## Crystals of space group P4/mmm that contain oxygen screened for a target density

Among 13 crystals of space group P4/mmm that contain oxygen, one is sought with a density of 5.5 g/cm³, within 0.2 g/cm³. Since each density must be calculated with PET-MAD-S 1.6 in UPET, the candidates are taken one by one.

The candidates and their known mean atomic mass are as follows.

| candidate | mean atomic mass (u) |
|---|---|
| HfSnPb2O6 | 80.8 |
| HfTiPb2O6 | 73.7 |
| Sr2ZrNbO6 | 45.5 |
| ZrNbPb2O6 | 69.5 |
| CaHf2PbO6 | 70.0 |
| Sr2LuVO6 | 49.7 |
| BaCuO2 | 58.2 |
| Li4SO | 12.6 |
| Ba4Zr3TiO12 | 53.1 |
| SrCaO2 | 39.9 |
| Nb3SnPb2O9 | 63.7 |
| Ba2TiSnO6 | 53.7 |
| K2TaVO6 | 40.6 |

In earlier results for crystals of space group P4/mmm that contain oxygen, the mean atomic mass and the density mostly rise together: a higher mean atomic mass goes with a higher density. This is used to select the next candidate. The calculation for SrCaO2, the first candidate, yields 4.2 g/cm³. This is too low, so a crystal with a higher mean atomic mass is chosen next: Sr2LuVO6, with a mean atomic mass of 49.7 u. It gives 6.3 g/cm³. According to a straight line through the last two points, the target lies at a mean atomic mass of about 46.0 u. The remaining candidate closest to this is Sr2ZrNbO6 (45.5 u), giving 5.5 g/cm³. With this value the target of 5.5 g/cm³ is met within the tolerance, and this crystal is taken as the one sought.